Among 12 cadmium-doped crystals, a crystal is sought with a substitution energy of 1.262 eV, within a tolerance of 0.050 eV. The substitution energy of each candidate is calculated in turn with PBEsol, using VASP 6.6.1.

Earlier calculations provide the distance to the site's neighbours for every candidate, as given in the following table.

```
candidate   crystal structure                                                              defect  mean distance to neighbours (Å)
CuSe2                    Pnnm                                          Cd-doped, cell of 24 atoms                           2.7544
InAg3              Cu3Au type                                          Cd-doped, cell of 32 atoms                           2.9181
Ga2AsP                   P3m1                                          Cd-doped, cell of 36 atoms                           2.5563
Al3InSb3As                R3m                                          Cd-doped, cell of 32 atoms                           2.7347
Ga3InP4                   R3m  Cd-doped, +3% biaxial strain in the (0001) plane, cell of 32 atoms                           2.5239
GaInCu2Se4                I-4                                          Cd-doped, cell of 32 atoms                           2.6326
Ni3Sn                P6_3/mmc                                          Cd-doped, cell of 24 atoms                           2.6333
MgTiBi2S6                  R3                                          Cd-doped, cell of 30 atoms                           2.7132
Li3Ga2Ag3               P-6m2                                          Cd-doped, cell of 24 atoms                           2.8453
AlAgO2               P6_3/mmc                                          Cd-doped, cell of 32 atoms                           2.1450
Ta6ZnNi                  Pm-3                                          Cd-doped, cell of 32 atoms                           2.9161
RbZnF3       cubic perovskite                                          Cd-doped, cell of 40 atoms                           2.1906
```

For cadmium-doped crystals, earlier results suggest that a larger distance to the site's neighbours usually accompanies a lower substitution energy, and the candidates are chosen with this in mind.

The first calculation, for Cd-doped InAg3, gives a substitution energy of −0.076 eV.

Being too low, this value points to a crystal with a smaller distance to the site's neighbours. Cd-doped CuSe2, with 2.7544 Å, is calculated next and gives −0.336 eV.

For Cd-doped CuSe2, the value departs from the target rather than approaching it. This shows that the distance to the site's neighbours is not all that matters, and further candidates are considered. Since the value falls short of the target, the next candidate should have a smaller distance to the site's neighbours. The choice falls on Cd-doped Ga2AsP (2.5563 Å), which gives 1.167 eV.

A straight line through the preceding two results meets the target at a distance to the site's neighbours of approximately 2.5438 Å. The candidate closest to this is Cd-doped Ga3InP4, with 2.5239 Å, and it yields 1.267 eV.

With this value, the crystal meets the target of 1.262 eV and the search is complete after four runs.